At which biaxial strain in the (001) plane does the band gap of SiGe3O8 (Cmmm) reach 4.227 eV, within 0.009 eV? HSE06@PBE calculations in GPAW are used to find out. The geometries come from a prior relaxation with r2SCAN. Runs are available only at 0, +0.5, +1 and +1.5 %.

We begin at 0 % and obtain 4.284 eV. A run at one limit of the range gave a value that is too high. The search can only move inward from there. Next comes +1 %, with a result of 4.162 eV. From the last two runs, a straight line places the target at roughly +0.47 %, so the nearest available setting, +0.5 %, is run next and gives 4.221 eV. The search is complete after three runs, since this value is within the tolerance.